The aim was to identify, among 12 crystals that contain magnesium, a crystal whose mean nearest-neighbour distance equals 2.31 Å to within 0.03 Å. Calculations at the PET-OMAD-S level were run with UPET 0.3.1 for one candidate at a time. The following table lists the candidates together with their known mean atomic mass.

| candidate | structure | mean atomic mass (u) |
|---|---|---|
| SrMgTe4 | P2_1/c | 104 |
| CaMgW2S8 | I-4 | 57 |
| MgCd3Te4 | P-4m2 | 109 |
| Mg2CdWO6 | Imm2 | 44 |
| MgAg2SnSe4 | I-42m | 84 |
| Mg3TiB8 | P6/mmm | 17 |
| MgZnO2 | P3m1 | 30 |
| LiMgCdPd | F-43m | 63 |
| Mg3ZnTeSe3 | Imma | 63 |
| CsMg2TlCl6 | P-6m2 | 60 |
| Mg2Hg2SeS3 | P3m1 | 78 |
| MgHfAl2O6 | P4/mmm | 35 |

In earlier results for crystals that contain magnesium, candidates with a higher mean atomic mass mostly showed a larger mean nearest-neighbour distance as well. The search is directed accordingly.

1. The calculations began with SrMgTe4, whose mean nearest-neighbour distance came out as 2.89 Å.
2. The value exceeds the target. Accordingly, LiMgCdPd, whose mean atomic mass is lower at 63 u, was calculated next and yielded 2.78 Å.
3. A result above the target was obtained, so MgHfAl2O6 was selected, having a lower mean atomic mass of 35 u. The calculation gave 1.95 Å.
4. A linear estimate from the last two results placed the target at a mean atomic mass of about 47 u. The nearest candidate left was Mg2CdWO6 (44 u), which gave 1.93 Å.
5. The result for Mg2CdWO6 moved away from the target, contrary to the rule of thumb. The mean atomic mass is therefore not the only factor, and the search was continued. Since the last result was too low, a candidate with a higher mean atomic mass was taken. For CsMg2TlCl6 (60 u), 2.69 Å was obtained.
6. A linear estimate from the last two results indicated a mean atomic mass of about 52 u. The nearest remaining candidate, CaMgW2S8 (57 u), yielded 2.30 Å.

The target of 2.31 Å is thus met within the tolerance, and the search is concluded after six runs.